Here the task was to find, among 15 crystals of space group R3, a crystal with a minimum optical phonon frequency of 143 cm⁻¹ (tolerance 5 cm⁻¹). We worked through them one by one with SevenNet-0 calculations in SevenNet. The mean atomic mass of every candidate was already known and was listed as follows.

```
candidate	mean atomic mass (u)
GaAuSn2O6	60.01
Sc2GaInSe6	74.83
Ni4Si3Ge	48.96
Co3IrSi4	60.17
Al3BiO6	38.59
Ba3CaMg2B3O9F3	34.96
GaCuSn2O6	46.67
Ti2FeNiO6	30.63
MgZnSi2O6	24.18
LiTi2InO6	31.35
GaAgSn2O6	51.10
MgZrCdGeO6	39.66
Y2ScBiO6	52.77
Mg2TiSiO6	22.06
LiZr2BiO6	49.44
```

Earlier results for crystals of space group R3 showed that those with a higher mean atomic mass mostly had a lower minimum optical phonon frequency. We used that to guide the choice.

First up was GaAuSn2O6. Its minimum optical phonon frequency was 71 cm⁻¹. That was too low, so the next crystal had a lower mean atomic mass. It was Ba3CaMg2B3O9F3, with 34.96 u, and it gave 45 cm⁻¹. For Ba3CaMg2B3O9F3 the value went the wrong way, which showed that mean atomic mass did not tell the whole story. The search continued. To bring the value up, the next pick had a lower mean atomic mass. It was Mg2TiSiO6, whose mean atomic mass was 22.06 u, and the result was 197 cm⁻¹. A straight line through the last two results put the target at a mean atomic mass of about 26.64 u. Of the crystals left, MgZnSi2O6 came nearest, with 24.18 u, and it gave 146 cm⁻¹. That matched 143 cm⁻¹, which made this the crystal we had been after.